Locating the biaxial strain in the (0001) plane at which HfS2 (CdI2 type) attains a target static permittivity

This study identifies, by calculation, the biaxial strain in the (0001) plane required for the static permittivity of HfS2 (CdI2 type) to equal 30.35 within 0.05. All runs use PBE+D3(BJ) as implemented in VASP. The settings considered here are limited to -1.5, -1, -0.5 and 0 %.

The first calculation, at -1.5 %, gives 31.17.

With the extreme setting yielding an excessive value in the first run, the remaining candidates all lie on a single side. The subsequent calculation at -1 % returns 30.75.

From a linear estimate through the last two points, the target should lie at roughly -0.52 %. At -0.5 %, the closest available setting, we obtain 30.34.

This value meets the target within the tolerance, and no further calculations are required.